We search 9 crystals that contain nickel for a transverse speed of sound of 4.198 km/s, within 0.070 km/s, calculating one candidate at a time with r2SCAN in the unnamed code. The table lists the volume per atom of every candidate, taken from earlier calculations.

| candidate | volume per atom (Å³) |
|---|---|
| HfTiNi2Sn2 (Pmn2_1) | 18.0 |
| Al4NiIr2Ru (Pmmm) | 13.0 |
| MgNi5Te6 (P-31m) | 19.5 |
| SrNiWAs2 (I-4m2) | 20.2 |
| KNiF3 (cubic perovskite) | 12.9 |
| NiSb (NiAs type) | 17.1 |
| Al3CoNiRu (P4mm) | 12.2 |
| NiW3 (Cu3Au type) | 14.6 |
| Ti2NiPtGe2 (P-4m2) | 16.2 |

For crystals that contain nickel, earlier results link a larger volume per atom to a lower transverse speed of sound in most cases. We let this steer the search. For Al4NiIr2Ru, our first candidate, the transverse speed of sound is 3.521 km/s. We need a higher value, so we choose Al3CoNiRu, with a smaller volume per atom of 12.2 Å³. Its result is 4.220 km/s. That value matches the target, 4.198 km/s, and the search ends after two runs.